The mean nearest-neighbour distance of LiNb2HO6 (R3) as a function of pressure

The target is a mean nearest-neighbour distance of 1.730 Å for LiNb2HO6 (R3), within 0.001 Å. We calculate with WC in SIESTA to locate the pressure that gives it. Runs are available at 0, 1.5, 3 and 6 GPa and at no other setting.

Our first run uses 0 GPa and returns 1.746 Å.

With the value too high, the study turns to the side that the physics favours, because pressure usually brings the atoms closer together. It runs 3 GPa and obtains 1.738 Å.

A straight line through the two latest points meets the target near 6.0 GPa. At 6 GPa, the closest available setting, we obtain 1.730 Å.

With this the search reaches 1.730 Å within the tolerance and stops.